## Setting the band gap of Cs2AgBiBr6 (Fm-3m) by way of the pressure

The target for Cs2AgBiBr6 (Fm-3m) is a band gap of 2.15 eV, within 0.02 eV. The setting to find is the pressure, and TASK calculations in GPAW are used for it. Before the calculations, each structure was relaxed with r2SCAN. The available settings are 0, 1, 2 and 4 GPa, and no others.

Run one is at 2 GPa and yields 2.07 eV.

That is too low. One run alone does not tell which way to go, so the next is at 4 GPa. It gives 1.94 eV.

A linear estimate from the last two points puts the target near 0.8 GPa. We run the closest available setting, 1 GPa, and get 2.15 eV.

Good enough. The search is finished.